Here is how I found the biaxial strain in the (001) plane at which ZrZn4Sb2As2 (P4/mmm) has a strain normal to the plane of −1.630 %, to within 0.200 %. All runs were done with PBE in the unnamed code. Bear in mind that the calculations can be set up at -3, -1.5, +1.5 and +3 % and at no other settings.

To begin with I tried +1.5 %, which gave −0.838 %.
The value so far was too high, and since a crystal that is stretched in a plane usually gets thinner across it, the next setting had to lie on the side that corrects this. I chose +3 %, which gave −1.766 %.
Since this lies within the tolerance, the search was complete after two runs.